**Searching crystals that contain platinum for a given density**

This section looks for one among 13 crystals that contain platinum with a density of 7.970 g/cm³, within 0.300 g/cm³. Candidates are calculated one at a time with SevenNet-l3i5 in SevenNet 0.13.0.

The mean atomic mass is already known for all candidates. It is given in the table below.

```
candidate            mean atomic mass (u)
FeCoNiPt (Pmmm)                        92
NiPtRu2Si8 (R3m)                       57
Ag2Pt (I4/mmm)                        137
Hf2NiPtSi4 (Pm)                        90
Ni2Pt (Immm)                          104
Ni2Pt4Ge3 (Amm2)                      124
PtBi (NiAs type)                      202
MnCo5Pt2 (I4/mmm)                      92
Fe2CoNi5Pt8 (I-42m)                   127
CoNi2PtSi4 (Pm)                        60
Ti3Pt (Pm-3n)                          85
CoPtSiGe (Pm)                          89
MgPt (P2_13)                          110
```

Earlier results for crystals that contain platinum show that those with a higher mean atomic mass mostly have a higher density. This guides the choice.

1. The first candidate is CoPtSiGe. Its density comes out as 10.385 g/cm³.
2. The value is too high. So the search moves to a lower mean atomic mass. The next candidate is NiPtRu2Si8 (57 u), which gives 6.357 g/cm³.
3. A linear estimate from the last two results places the target near a mean atomic mass of 70 u. The closest remaining candidate is CoNi2PtSi4 (60 u). It gives 7.845 g/cm³.

This is the crystal that was looked for. The search ends here.